Pressure required for a target minimum direct gap in KLaZr2O6 (Pmm2)

For KLaZr2O6 (Pmm2), the pressure giving a minimum direct gap of 3.34 eV, within 0.01 eV, was sought. The runs used PBEsol in GPAW 26.7.0. Runs were available for 0, 2, 4, 6 and 8 GPa, and only for these.

A first run was made at 0 GPa. It gave 3.42 eV. With the first run at the end of the range and its value too high, only one direction was left to search. The run at 4 GPa followed and returned 3.34 eV. This lay close enough to 3.34 eV, and the search was ended after two runs.